To establish the share of Ge replaced by Sn at which the volume per atom of GeTe (R3m) equaled 29.1 Å³ to within 0.3 Å³, a series of PBEsol calculations was run in VASP 6.6.1. Only the settings 0, 25, 50, 75 and 100 % were available for the calculations.

The search began at 100 %, which gave 31.1 Å³. With the first result too high at an end of the available range, all remaining candidates lay on a single side. 50 % was tried next and gave 29.1 Å³. The target of 29.1 Å³ was thus met within the tolerance, and no further runs were made.